For KTiCuN2 (P-4m2), the question was which biaxial strain in the (001) plane would bring the volume per atom to 15.81 Å³, within 0.02 Å³. Runs with PBEsol in GPAW were made to settle it. Runs could be carried out only at -0.5, 0, +0.5 and +1 %, so the search was restricted to these settings.

We began at 0 % and obtained 15.56 Å³.

Given a value that was too low, and given that stretching a crystal usually gives it more volume, the search moved to +1 %. The calculation returned 15.81 Å³. This was within the tolerance of the target, and the search ended after two runs.